Searching among crystals that contain indium for a prescribed minimum direct gap

The question here is which of 11 crystals that contain indium has a minimum direct gap of 3.0 eV, within 0.1 eV. The minimum direct gap is calculated with LDA in CP2K 2026.2, for one candidate at a time. It should be said that the structures were not relaxed in these calculations but had been relaxed beforehand with PBEsol.

Each candidate's mean atomic mass is known beforehand, as the following table shows.

```json
[
  {"candidate": "ScAlIn2N4", "structure": "P3m1", "mean atomic mass (u)": 44.70},
  {"candidate": "Sc4GaInN6", "structure": "C2/m", "mean atomic mass (u)": 37.37},
  {"candidate": "YIn3O6", "structure": "R3", "mean atomic mass (u)": 52.94},
  {"candidate": "Sc6AlInN8", "structure": "P-42m", "mean atomic mass (u)": 32.72},
  {"candidate": "ScAlIn2N4", "structure": "R3m", "mean atomic mass (u)": 44.70},
  {"candidate": "Na5InSe2S2", "structure": "P2_1", "mean atomic mass (u)": 45.18},
  {"candidate": "Al3InN4", "structure": "I4/mmm", "mean atomic mass (u)": 31.47},
  {"candidate": "Ga3InN4", "structure": "P-4m2", "mean atomic mass (u)": 47.50},
  {"candidate": "ZnIn2S4", "structure": "spinel", "mean atomic mass (u)": 60.47},
  {"candidate": "GaIn2N3", "structure": "P-3m1", "mean atomic mass (u)": 56.90},
  {"candidate": "ScInN2", "structure": "R-3m", "mean atomic mass (u)": 46.95}
]
```

Earlier results for crystals that contain indium show that those with a higher mean atomic mass mostly have a smaller minimum direct gap. This guides the choice among the candidates.

Taking Na5InSe2S2 as the first candidate, we obtain a minimum direct gap of 1.5 eV. As the last result is too low, we move to Al3InN4, whose mean atomic mass is lower at 31.47 u, and obtain 3.0 eV. At 3.0 eV, the result for Al3InN4 falls within the tolerance, and no further candidates need to be calculated.